Using SevenNet 0.13.0 with SevenNet-l3i5, we calculate the elastic constant C44 of 11 crystals of space group Fd-3m one at a time, until one reaches 78.43 GPa within 2.00 GPa. For reference, we list the mean nearest-neighbour distance of each candidate. These values come from earlier calculations.

| candidate | mean nearest-neighbour distance (Å) |
|---|---|
| Sc2Sn2O7 | 2.101 |
| Sc2Zr2O7 | 2.129 |
| Sc2Ti2O7 | 2.000 |
| Lu2Mn2O7 | 1.992 |
| La2Mn2O7 | 2.061 |
| Cd2Ru2O7 | 2.021 |
| SnSe2 | 2.753 |
| Sr2NF | 2.638 |
| Sc2Hf2O7 | 2.101 |
| SnTe2 | 2.986 |
| SnS2 | 2.601 |

For crystals of space group Fd-3m, earlier results suggest a simple trend: the mean nearest-neighbour distance and the elastic constant C44 tend to move in opposite directions, so a larger mean nearest-neighbour distance mostly means a lower elastic constant C44. We let this trend guide the search. Our starting candidate is SnSe2. Its elastic constant C44 turns out to be 15.70 GPa. This is too low, so we turn to a crystal with a smaller mean nearest-neighbour distance: Lu2Mn2O7, whose mean nearest-neighbour distance is 1.992 Å. It gives 95.69 GPa. The last two results give a linear estimate. The target should lie at a mean nearest-neighbour distance of about 2.156 Å. Among those left, Sc2Zr2O7 is closest at 2.129 Å. It yields 51.12 GPa. A linear estimate gives a mean nearest-neighbour distance of about 2.045 Å. Among the remaining candidates, La2Mn2O7 comes closest at 2.061 Å. It gives 77.79 GPa. That matches the target of 78.43 GPa, so this is the crystal we wanted, and the search is complete after four runs.